# Biaxial strain in the (001) plane as a control on the density of Cs2TaNbO6 (Pmm2)

My aim in this section is to find the biaxial strain in the (001) plane at which Cs2TaNbO6 (Pmm2) attains a density of 5.75 g/cm³, to within 0.01 g/cm³. The calculations were done with PBE, using Quantum ESPRESSO. Calculations are available only at the following settings: -3.6, -2.4, -1.2 and 0 %.

A first calculation at −3.6 % yields 5.87 g/cm³. The search has so far produced a value that is too high. As stretching a crystal usually lowers its density, the setting to try next is −2.4 %. Its result is 5.80 g/cm³. The straight line through the previous two results meets the target near −1.5 %. I chose −1.2 % as the closest setting and obtained 5.74 g/cm³. This meets the target of 5.75 g/cm³ within the tolerance, which concludes the search.